The search concerned 15 crystals of space group P3m1 that contain oxygen. An elastic constant C11 of 166.43 GPa, with a tolerance of 5.00 GPa, was to be found, and the candidates were calculated one at a time at the MACE-MPA-0 level with MACE. Values of formation energy from earlier calculations are collected below for all candidates.

```
candidate    formation energy (eV/atom)
MgZn2GeO4                         -1.67
MgZnCuO3                          -1.60
Rb2KTa2NbO9                       -2.68
LuScAl2O6                         -3.28
Zn3CuO4                           -1.30
Zn2SeO                            -0.95
LaGdO3                            -3.58
MgHg3S3O                          -0.54
CeYO3                             -3.54
ScAgSO                            -1.52
MgZn8CdO10                        -1.63
LaGdSO2                           -3.26
Zn2HgO3                           -1.10
LaGd3O6                           -3.58
YAuTeO                            -1.40
```

Since, for crystals of space group P3m1 that contain oxygen, a higher formation energy has mostly been accompanied by a lower elastic constant C11 in earlier results, candidates are chosen with this in view. The search was started with YAuTeO. Its elastic constant C11 was found to be 74.44 GPa. A result below the target was obtained, so LaGdSO2 was selected, having a lower formation energy of -3.26 eV/atom. The calculation gave 166.75 GPa. The target of 166.43 GPa is thus met within the tolerance, and the search is concluded after two runs.